**Using the pressure to reach a given band gap for H9C14I (Pnma)**

We look for the pressure that brings the band gap of H9C14I (Pnma) to 3.8 eV, with a tolerance of 0.1 eV, using DD-RSH-CAM calculations in the unnamed code. Structural relaxation was done beforehand, with r2SCAN+D3(BJ). The set of available settings is limited to 0, 1.5, 3 and 6 GPa.

Starting at 6 GPa, we obtain 3.4 eV. At the extreme setting the value is too low. With no setting further out to try, the search has to continue on the opposite side, and 3 GPa is the next candidate. Its result is 3.8 eV. As this falls within the tolerance, we stop the search, having made two runs in total.